The question is at which biaxial strain in the (110) plane the volume per atom of HfC (rock salt) reaches 12.930 Å³, within 0.060 Å³. Calculations with PBE in CP2K answer it. Calculations are available only at -3, -1.5, 0, +1.5 and +3 %, so the answer must be chosen from these settings.

At -3 %, the starting point, the result is 11.778 Å³.

Because stretching a crystal usually gives it more volume, a value that is too low calls for a move to 0 %. That setting gives 12.325 Å³.

A straight line through the last two runs reaches the target near +3.3 %. The nearest available setting, +3 %, gives 12.898 Å³.

This agrees with the target of 12.930 Å³ within the tolerance, so the search ends after three runs.